# Adjustment of biaxial strain in the (0001) plane to reach a target minimum direct gap in SiO2 (P6_422)

The search concerns SiO2 (P6_422) and asks which biaxial strain in the (0001) plane brings its minimum direct gap to 6.409 eV, within 0.006 eV. The answer is obtained from r2SCAN calculations in the unnamed code. Calculations are available only at -2.4, -1.6, -0.8 and 0 %.

At -2.4 %, the starting point, the calculation gives 6.360 eV. A value that is too low at the very edge of the range leaves only one direction open. Accordingly, -1.6 % is tried next, with a result of 6.410 eV.

The run at -1.6 %, giving 6.410 eV, satisfies the target. The search is complete after two runs. If interpolated between the runs, a value of exactly 6.409 eV is obtained at approximately -1.616 %.